### A target mean nearest-neighbour distance for BN (zinc blende) and the thickness of a film with (110) faces that yields it

We vary the thickness of a film with (110) faces for BN (zinc blende). The goal is a mean nearest-neighbour distance of 1.5183 Å, within 0.0030 Å. The calculations use PET-OMAD-S in UPET. The calculations can be done only at 3.8, 8.9, 14 and 19.1 Å.

The first setting tried is 19.1 Å. It yields 1.5395 Å.
The first run was made at an extreme setting. Its result was too high. That leaves only the settings on one side. The next choice is 14 Å, which gives 1.5323 Å.
The last step went the right way but not far enough. So we go further, to 3.8 Å. It gives 1.4825 Å.
The runs at 3.8 Å and 14 Å bracket the target. We try 8.9 Å, which lies between them. The result is 1.5185 Å.
This result matches 1.5183 Å within the tolerance. So the search is complete.

The following table summarizes each run from the steps above. Rows appear in the order of the calculations.

\begin{tabular}{lr}
\hline
thickness (Å) & mean nearest-neighbour distance (Å) \\
\hline
19.1 & 1.5395 \\
14 & 1.5323 \\
3.8 & 1.4825 \\
8.9 & 1.5185 \\
\hline
\end{tabular}